# Selection of a crystal with a target effective hole mass from crystals of three elements

An effective hole mass of 2.5 mₑ, within 0.1 mₑ, was sought among 12 crystals of three elements by calculating one candidate at a time with r2SCAN in GPAW 26.7.0. The geometries were taken from an earlier relaxation with PBEsol.

The candidates are listed below together with their band gap, as determined in earlier calculations.

| candidate | structure | band gap (eV) |
|---|---|---|
| ScAlO3 | R3c | 5.3 |
| AlGaSe3 | Pmn2_1 | 1.1 |
| RbAgCl2 | P-3m1 | 3.1 |
| Al2GaAs3 | Cc | 1.8 |
| NaLuC4 | Cm | 2.5 |
| Ga2InP3 | I-4m2 | 1.7 |
| Mg3Te2Se | P-6m2 | 1.0 |
| K2MoO4 | spinel | 4.9 |
| NaGaSe2 | I-42d | 2.4 |
| SrMoO4 | I4_1/a | 4.1 |
| Ga2InP3 | Cm | 1.5 |
| Al3As2P | Imm2 | 1.8 |

The selection was guided by earlier results for crystals of three elements, in which a larger band gap is mostly accompanied by a larger effective hole mass.

The search was begun with NaGaSe2, for which 0.5 mₑ was obtained. Too low a result led to the choice of a crystal with a larger band gap, namely K2MoO4 (4.9 eV), which yielded 3.0 mₑ. According to a linear estimate, a band gap of about 4.4 eV is required. The nearest candidate left is SrMoO4, at 4.1 eV, which gave 2.5 mₑ. The search was accordingly concluded, this crystal being the one that was looked for.